Among 9 crystals that contain sodium, which one has a Young's modulus of 118.9 GPa, within 3.0 GPa? To answer this, we calculate the Young's modulus with PET-MAD-S 1.6 in UPET, one candidate after another.

We begin with known results. Earlier calculations provide the volume per atom of each candidate, as listed below.

| candidate | volume per atom (Å³) |
|---|---|
| BaNaLi4Si2 (Pmm2) | 22.4 |
| Na2TiWO6 (P4/mmm) | 11.5 |
| NaScNCl (R3m) | 15.9 |
| NaSbTeSe (R3m) | 28.9 |
| NaLaZn4P4 (P2/m) | 19.6 |
| Na2LiSb3S6 (P2/m) | 20.9 |
| NaAsTeSe (R3m) | 26.0 |
| Na2Au3 (Immm) | 22.5 |
| NaBiTeSe (R3m) | 30.0 |

Earlier results for crystals that contain sodium show a pattern. Those with a larger volume per atom mostly have a lower Young's modulus. This guides the choice of candidates.

The first candidate is Na2TiWO6. Its Young's modulus comes out as 255.3 GPa. The value is too high. A larger volume per atom is called for, so Na2Au3 comes next (22.5 Å³). The result is 45.6 GPa. Drawing a straight line through the last two points, we expect the target at a volume per atom of roughly 18.7 Å³. We take NaLaZn4P4 (19.6 Å³), the nearest remaining. The result is 98.9 GPa. The result lies below the target. We therefore turn to a crystal with a smaller volume per atom: NaScNCl, at 15.9 Å³. Its value is 117.2 GPa. The search is complete after four runs. This is the crystal sought.